Calculations with LDA in GPAW are used to determine the pressure at which ZrSe2 (CdI2 type) has a maximum zone-centre phonon frequency without LO shift of 254.21 cm⁻¹, within 0.70 cm⁻¹. Calculations are available only at 0, 0.5, 1 and 2 GPa, so the question can be answered only for these settings.

The search begins at 0 GPa, where the result is 252.56 cm⁻¹. Because the opening run at the extreme end of the range already produced a value below the target, the search could move in one direction only. At 1 GPa the result was 258.34 cm⁻¹. The last two runs, joined by a straight line, point to roughly 0.29 GPa. Since 0.5 GPa is the nearest setting available, it is calculated next and gives 255.90 cm⁻¹. The target 254.21 cm⁻¹ falls between the results for 0 GPa and 0.5 GPa, which are adjacent settings. Both miss the tolerance. Closest: 0 GPa, at 252.56 cm⁻¹. A straight line between the two results crosses the target near 0.25 GPa.